Which share of Si replaced by Sn gives Si3GeO8 (P2/m) a bulk modulus of 235.25 GPa, within 4.00 GPa? To find out, we ran SevenNet-l3i5+D3(BJ) calculations in SevenNet 0.13.0 at several settings. The calculations are restricted to the following settings: 0, 33.3, 66.7 and 100 %.

The initial setting is 100 %, and it gives 189.10 GPa.

Since the value from the first run is too low and that run already used the end of the range, every remaining candidate lies on one side. The next candidate, 33.3 %, gives 237.79 GPa.

The run at 33.3 % gives 237.79 GPa, which meets the target of 235.25 GPa. In total, two runs were needed.

For reference, interpolation between the runs gives about 36.8 % as the setting for exactly 235.25 GPa.